Which of 14 crystals that contain tungsten has a volume per atom of 18.1 Å³, within 0.3 Å³? Calculations in UPET 0.3.1 with PET-OMAD-S answer this, one candidate after another.

We know the mean atomic mass of each candidate in advance. The table shows these values.

| candidate | structure | mean atomic mass (u) |
|---|---|---|
| V2W2B3C | Cm | 64.3 |
| Al3Ga3WO12 | R3 | 35.0 |
| RuWGe2 | Heusler | 107.5 |
| ZrW2 | cubic Laves | 153.0 |
| HfWC2 | P4/mmm | 96.6 |
| Mg2CdWSe6 | Imm2 | 81.9 |
| TaW2Mo2C5 | P3m1 | 80.1 |
| WSn3O8 | Immm | 55.7 |
| TiAl10W | P312 | 41.8 |
| TaReWP3 | Cm | 107.3 |
| NbW2Mo | Pm | 139.1 |
| Zr3WN4 | P-6m2 | 64.2 |
| ZrTiTa2W2 | Pmna | 144.8 |
| ZrWO5 | Amm2 | 50.7 |

We use a rule from earlier results for crystals that contain tungsten. In these crystals, the volume per atom mostly rises with the mean atomic mass. So a higher mean atomic mass points to a larger volume per atom. The search begins with TiAl10W, which gives 15.4 Å³. Since the result is too low, the next candidate has a higher mean atomic mass. It is Zr3WN4, whose mean atomic mass is 64.2 u. The calculation gives 11.2 Å³. The result for Zr3WN4 is further from the target than before. This runs against the rule of thumb. Other factors besides the mean atomic mass play a part. The search continues. Since the result is too low, the next candidate has a higher mean atomic mass. It is RuWGe2, whose mean atomic mass is 107.5 u. The calculation gives 14.3 Å³. This is below the target. A higher mean atomic mass should help. NbW2Mo has a mean atomic mass of 139.1 u, and its result is 16.0 Å³. The value lies below the target. So the next candidate should have a higher mean atomic mass. We take ZrW2, whose mean atomic mass is 153.0 u. The result is 18.2 Å³. This value is close enough to 18.1 Å³. The search is complete after five runs.